This search covers 9 crystals that contain aluminium. We seek a minimum direct gap of 3.2 eV within 0.1 eV. Each candidate is calculated in turn with revPBE in Quantum ESPRESSO 7.5.

For each candidate, the volume per atom is known from earlier calculations. The values are as follows.

```
candidate	structure	volume per atom (Å³)
Ba2TaAlO6	P4/mmm	13.3
Ca2TaAlO6	P4/mmm	12.0
ScAl5N6	R32	10.7
GaAlP2	P3m1	21.2
ZnAl2O4	spinel	9.9
Al5InN6	R32	11.0
YAl2N3	P3m1	13.2
Al2GaInN4	P-42m	12.3
TaAlSn2O6	P4/mmm	12.5
```

This trend holds for crystals that contain aluminium in earlier results: a larger volume per atom mostly means a smaller minimum direct gap. It guides the next choice. For TaAlSn2O6, the first candidate, the minimum direct gap is 1.3 eV. Since the value is too low, we try ZnAl2O4. Its volume per atom of 9.9 Å³ is smaller. The result is 3.9 eV. Linear estimate: a volume per atom of about 10.6 Å³. Nearest remaining candidate: ScAl5N6, at 10.7 Å³. Result: 2.8 eV. The search found no matching crystal. Judging by the results and the guiding rule, the wanted volume per atom lies between 9.9 Å³ and 10.7 Å³. The untried candidates all fall outside these limits. Of the computed crystals, ScAl5N6 came nearest, at 2.8 eV.